## Finding a crystal with a given effective electron mass among crystals that contain germanium

The question was which of 15 crystals that contain germanium reaches an effective electron mass of 0.373 mₑ within 0.020 mₑ, and we answered it by calculating one candidate at a time with RPBE in SIESTA. The crystal structures had been relaxed beforehand with PBEsol. For each candidate the band gap is already known from earlier calculations:

```
candidate,structure,band gap (eV)
Si3GeO8,C2,4.847
SiGeO4,I4_1md,2.989
Hf3Si2GeN8,Pm,2.133
Sc2ZnGeO6,P-6m2,0.369
Si2GeSn3N8,Pm,1.429
HfTiGe2O6,I4mm,1.586
Si2Ge3Sn,I-4m2,0.359
MgCdGeSnO6,R3,1.679
Si3GeO8,Immm,3.801
Zr3Si2GeN8,Pm,1.746
SiGe3O8,Immm,2.209
Ge3CO8,C2,3.551
Si3GeO8,P3,4.984
Si2GeSnO8,C2,3.530
Si9Ge5,R3m,0.457
```

In earlier results for crystals that contain germanium, the effective electron mass was mostly larger where the band gap was larger. The search uses this as a guide. Starting with Si2GeSnO8, we obtain 0.663 mₑ. This is too high, so we turned to a crystal with a smaller band gap: SiGe3O8, whose band gap is 2.209 eV, gives 0.310 mₑ. As this falls short of the target, we moved to SiGeO4, a crystal with a larger band gap (2.989 eV), which gives 0.379 mₑ. SiGeO4 gives 0.379 mₑ, which meets the target of 0.373 mₑ after three runs.